The question is which of 11 crystals with the Heusler structure reaches a density of 8.0 g/cm³, within 0.2 g/cm³. Candidates are calculated one after another using vdW-DF-C09 in SIESTA 5.4.2. Candidates with their known mean atomic mass:

```
candidate  mean atomic mass (u)
TiCo2Sn                    71.1
MnAlNi2                    49.8
V2RuRe                     97.3
LuMnRh2                   108.9
LaMgAg2                    94.7
MnAlCu2                    52.3
YInAu2                    149.4
TiZnNi2                    57.7
ZrCo2Sn                    82.0
MgScAg2                    71.3
MgInAg2                    88.7
```

Among crystals with the Heusler structure, a higher mean atomic mass has mostly gone with a higher density in earlier results, so that guides which candidate to try.

The search begins with MnAlNi2, whose density is 7.1 g/cm³. Since the value is too low, TiZnNi2 is tried next for its higher mean atomic mass of 57.7 u. It gives 7.9 g/cm³. The search ends here, with this crystal as the answer.